We seek the biaxial strain in the (001) plane at which the mean nearest-neighbour distance of MgZn2O3 (Cm) comes to 1.961 Å, within 0.001 Å. Each run is a calculation with rigid-ion Morse in LAMMPS. Only the settings -1.5, -0.75, 0, +0.75 and +1.5 % can be computed.

Starting at 0 %, we obtain 1.964 Å. At this stage the value is too high. Because stretching a crystal usually moves its atoms apart, the search moves to -1.5 %. The result is 1.957 Å. The last two runs define a straight line. It meets the target at roughly -0.64 %, so the next run is at -0.75 %. The value is 1.961 Å. This lies within the tolerance. The search ends here.